This entry seeks the biaxial strain in the (001) plane at which AlP (zinc blende) has a density of 2.38 g/cm³. A deviation of 0.01 g/cm³ is accepted. The runs use PBE in ABINIT 10.8.3. Only the settings -4.5, -3, -1.5 and 0 % are available for runs.

At 0 % the result is 2.31 g/cm³.

The value so far is too low. It is known that stretching a crystal usually lowers its density. The next setting is chosen on the side this points to. That setting is -3 %. It gives 2.38 g/cm³. This is close enough to the target. No further runs are needed.